Screening of crystals of space group P3m1 for a target minimum direct gap

Among 9 crystals of space group P3m1, a crystal with a minimum direct gap of 5.095 eV within 0.200 eV is sought. The candidates are calculated one after another with TPSS in VASP. The crystal structures had previously been relaxed with r2SCAN. Known values of the mean atomic mass for the candidates are collected in the following table.

```
candidate	mean atomic mass (u)
Mg4TiSiO8	22
AlBN2	16
ScIn5N6	59
Y3ScO6	41
ScGa5N6	40
ScAl5N6	22
TiSi2C3	23
GeSn2Te2Se	107
TiSi3C4	23
```

In earlier results for crystals of space group P3m1, crystals with a higher mean atomic mass were mostly found to have a smaller minimum direct gap, and this was taken into account in choosing the next candidate.

For GeSn2Te2Se, the first crystal calculated, the minimum direct gap comes out as 0.441 eV. The result lies below the target. Accordingly, ScGa5N6, whose mean atomic mass of 40 u is lower, is calculated next and gives 2.009 eV. This result is too low, so a crystal with a lower mean atomic mass is taken next: AlBN2, with a mean atomic mass of 16 u. It gives 5.164 eV. The target of 5.095 eV is reached within the tolerance, and the search was completed after three runs with this crystal.